This search looked for a crystal among 13 crystals that contain magnesium whose mean nearest-neighbour distance came to 2.2124 Å within 0.0200 Å, calculating each candidate in turn with r2SCAN in VASP.

The known values of mean atomic mass for the candidates were:

```
candidate      structure  mean atomic mass (u)
MgAg2Pb         P6_3/mmc                 111.8
MgZnCd4S6           P3m1                  61.0
Mg2Cu             P6_222                  37.4
MgZn7Se2S6          P3m1                  52.0
MgTiSe3               Cm                  61.8
MgGeSb2              R3m                  85.1
Mg4TeS3               Cm                  40.1
MgZnTeSe            P3m1                  74.1
CaMgHN            I4_1md                  19.8
Mg3Ni         Cu3Au type                  32.9
Ca2MgO3             Immm                  25.4
Mg3Zn2Cd3Te8          Pm                  97.6
Mg3Zn2CdTe6           Pm                  90.1
```

Since earlier results for crystals that contain magnesium had mostly paired a higher mean atomic mass with a larger mean nearest-neighbour distance, this relation was used to pick the next candidate. The first candidate was MgZnTeSe, with a mean nearest-neighbour distance of 2.5824 Å. The value lay above the target. Ca2MgO3, with a lower mean atomic mass of 25.4 u, was calculated next and gave 2.2445 Å. Following a straight line through the two latest results, the target lay at a mean atomic mass of about 20.8 u. CaMgHN, at 19.8 u, was the nearest of those left and gave 2.2037 Å. With this result, the crystal that had been sought was found after three runs.